**Search for a specified electron affinity in films with (110) faces**

This section identifies which of 15 films with (110) faces reaches an electron affinity of 3.788 eV to within 0.100 eV. Each candidate is calculated in turn with HSE06 in VASP. The crystal structures had been relaxed with LDA before these calculations. For each candidate, the band gap from earlier calculations is given below.

| candidate | crystal structure | film | band gap (eV) |
|---|---|---|---|
| CdO(110) | zinc blende | 10.6 Å | 1.48 |
| ZnTe(110) | zinc blende | 4.2 Å | 3.33 |
| CdTe(110) | zinc blende | 6.8 Å | 2.29 |
| ScAlN2(110) | P4/mmm | 8.5 Å | 2.55 |
| ScInN2(110) | P4/mmm | 6.8 Å | 0.76 |
| InCuTe2(110) | I-42d | 6.5 Å | 0.82 |
| CuAsN2(110) | I-42d | 9.6 Å | 0.52 |
| Zn2Ge2As3P(110) | – | 8 Å, P at the surface | 1.03 |
| GaSb(110) | zinc blende | 6.4 Å | 0.29 |
| ZnGeAs2(110) | – | 8 Å, As at the surface | 0.94 |
| ZnSe(110) | zinc blende | 7.9 Å | 3.14 |
| LuYN2(110) | P4/mmm | 7.1 Å | 1.23 |
| InAlN2(110) | I-42d | 8.2 Å | 2.13 |
| Cs2NaScF6(110) | Fm-3m | 12.1 Å | 7.79 |
| BeSe(110) | zinc blende | 7.2 Å | 3.45 |

Among films with (110) faces, a larger band gap mostly goes with a smaller electron affinity, according to earlier results. The search uses this trend. For CuAsN2(110), the first candidate, the electron affinity comes out as 5.298 eV. Being above the target, the result calls for a larger band gap. The next candidate, ZnSe(110) at 3.14 eV, gives 3.123 eV. Linear estimation from the last two results points to a band gap of about 2.34 eV. We take CdTe(110), whose band gap of 2.29 eV is the closest available, and obtain 3.392 eV. The linear estimate from the last two results places the target near a band gap of 1.04 eV. The closest remaining candidate is Zn2Ge2As3P(110), at 1.03 eV, which yields 4.402 eV. A straight line through the last two results puts the target at a band gap of about 1.80 eV. Of the remaining candidates, CdO(110) comes nearest (1.48 eV), and it gives 5.087 eV. The result for CdO(110) does not follow the expected trend and moves away from the target. The band gap is therefore not the sole influence, and further candidates are calculated. Since the result exceeds the target, the next candidate has a larger band gap. This is InAlN2(110) (2.13 eV), which gives 3.801 eV. This crystal meets the target, and no further candidates are examined.